# Crystals that contain caesium with a desired maximum zone-centre phonon frequency without LO shift

Using UPET with PET-OMat-S, we screen 9 crystals that contain caesium one by one for a maximum zone-centre phonon frequency without LO shift of 147.02 cm⁻¹ within 10.00 cm⁻¹.

From earlier calculations, the candidates have the following volumes per atom:

| candidate | structure | volume per atom (Å³) |
|---|---|---|
| Cs4MnNi3F12 | R-3m | 16.89 |
| CsCdI2Cl | Pmmm | 39.24 |
| CsNaAu2 | P4/mmm | 31.11 |
| CsRbCa2Cl6 | P4/mmm | 32.32 |
| CsMg4P3 | P4/mmm | 25.63 |
| CsAu2I3 | Cmcm | 43.35 |
| CsYV2O6 | P4/mmm | 12.29 |
| Cs2MgPbBr6 | P4/mmm | 38.28 |
| CsCaF3 | cubic perovskite | 19.24 |

Among crystals that contain caesium, a larger volume per atom has mostly gone with a lower maximum zone-centre phonon frequency without LO shift in earlier results, and this guides the search.

1. First, CsRbCa2Cl6 is calculated: 249.78 cm⁻¹.
2. This is too high, so a crystal with a larger volume per atom follows: Cs2MgPbBr6 (38.28 Å³), giving 272.04 cm⁻¹.
3. The result of Cs2MgPbBr6 moved away from the target, against the rule of thumb, so the volume per atom is not all that counts. The search continues. To lower the result, the next candidate has a larger volume per atom: CsAu2I3 at 43.35 Å³, yielding 145.85 cm⁻¹.

CsAu2I3 satisfies the target of 147.02 cm⁻¹, giving 145.85 cm⁻¹.